Finding a substitution energy match among mercury-doped crystals

Which of 14 mercury-doped crystals has a substitution energy of 2.359 eV, within 0.200 eV? Candidates are calculated one by one with r2SCAN+rVV10 in the unnamed code.

For each candidate, distance to the site's neighbours is already known from earlier calculations:

```
candidate   crystal structure                      defect  mean distance to neighbours (Å)
ScGaInSb3                I4mm  Hg-doped, cell of 30 atoms                            2.994
Zn4SeS3                   R3m  Hg-doped, cell of 32 atoms                            2.511
ScAl2In3N6               P31m  Hg-doped, cell of 36 atoms                            2.242
Cu3AsS4                Pmn2_1  Hg-doped, cell of 32 atoms                            2.549
SrAlGaS4               P4/nbm  Hg-doped, cell of 28 atoms                            2.500
NbAlO4                   Pbcn  Hg-doped, cell of 48 atoms                            2.183
GeBi2Te4                 R-3m  Hg-doped, cell of 28 atoms                            3.339
GaCuS2                  I-42d  Hg-doped, cell of 32 atoms                            2.585
ZnCu2SiTe4              I-42m  Hg-doped, cell of 32 atoms                            2.801
ZnAg2SiO4                  Pc  Hg-doped, cell of 32 atoms                            2.231
Ga3InAs4                 Amm2  Hg-doped, cell of 32 atoms                            2.571
Cu2AgPS4                I-42m  Hg-doped, cell of 32 atoms                            2.644
Ga4CdO7                  C2/c  Hg-doped, cell of 24 atoms                            2.181
GeSb4Te6S               P-3m1  Hg-doped, cell of 48 atoms                            3.084
```

Earlier results for mercury-doped crystals show that a larger distance to the site's neighbours mostly comes with a lower substitution energy. This guides the choice of candidate.

First candidate: Hg-doped Ga4CdO7. Substitution energy: 6.313 eV.

Result too high. Next candidate Hg-doped Cu2AgPS4, distance to the site's neighbours 2.644 Å, larger than before. Result 2.167 eV.

The result is close enough to 2.359 eV, so this crystal is the one. Search finished.